# Search among crystals of space group P-43m for a given elastic constant C44

Of 11 crystals of space group P-43m, one with an elastic constant C44 of 17 GPa, within 3 GPa, is sought. Each candidate is calculated in turn with PBEsol in VASP 6.6.1. For each candidate, the volume per atom is already available from earlier calculations:

```
candidate    volume per atom (Å³)
Be4Te3O                     17.34
Mg3CdTe4                    33.59
Al3InP4                     21.57
Al3InAs4                    24.11
Li3NbTe4                    34.52
Ti4PdPt3Ge4                 17.20
Zn3CdO4                     12.84
Ga3AlN4                     11.14
Na3NbS4                     40.31
Al4P3N                      17.37
Al3InSb4                    30.54
```

In earlier results for crystals of space group P-43m, the elastic constant C44 is mostly lower where the volume per atom is larger. This is used to select among the candidates.

First, Ti4PdPt3Ge4. Result: 83 GPa. Too high. Next candidate, larger in volume per atom: Al3InSb4 (30.54 Å³), with 34 GPa. Estimate (straight line, last two results): volume per atom of 35.17 Å³. Remaining candidate closest to it: Li3NbTe4, 34.52 Å³. Result: 1 GPa. A straight line through the last two results puts the target at a volume per atom of about 32.59 Å³. Nearest among those left: Mg3CdTe4 (33.59 Å³), which gives 17 GPa. The result matches the target 17 GPa, so this is the crystal looked for. The search stops after four runs.